# Density of GePb3 (P-4m2) as a function of pressure

Search for the pressure that brings the density of GePb3 (P-4m2) to 8.33 g/cm³, within 0.03 g/cm³. The values are calculated with PET-OMAD-S in UPET 0.3.1. The calculations can be done at 0, 1, 2 and 3 GPa and at no other setting.

At 1 GPa, the first run gives 8.13 g/cm³.

Because pressure raises the density and the current value is too low, the next setting to try is 3 GPa. This yields 8.53 g/cm³.

By a linear estimate the target lies near 2.0 GPa. The nearest setting available is 2 GPa. Result: 8.34 g/cm³.

The tolerance is met. The search stops here.

The table lists all runs described above, in the order they were made.

| pressure (GPa) | density (g/cm³) |
|---|---|
| 1 | 8.13 |
| 3 | 8.53 |
| 2 | 8.34 |